Calculations with PBEsol in VASP were used to determine the biaxial strain in the (110) plane at which the minimum direct gap of WMoO6 (P4cc) reaches 0.875 eV, within 0.010 eV. No settings other than -2, -1, 0, +1 and +2 % were considered in the calculations.

A first run is made at 0 %. It gives 0.805 eV. As the value is too low and a single run gives no direction, a further run at −2 % is required. It gives 0.881 eV. The deviation from the target is within the tolerance. The search was therefore closed.